# Finding the biaxial strain in the (001) plane that gives InWO4 (Cmmm) a target volume per atom

Here we search for the biaxial strain in the (001) plane that brings the volume per atom of InWO4 (Cmmm) to 12.53 Å³ within 0.02 Å³, using TPSS in VASP 6.6.1. Keep in mind that runs are possible only at 0, +1, +2 and +3 %.

Our first calculation is at +2 %. It gives 12.67 Å³. At this point the value is too high. Recall that stretching a crystal usually gives it more volume. Following this, we move to +1 %, which gives 12.53 Å³. This is close enough to 12.53 Å³, so the search is complete after two runs.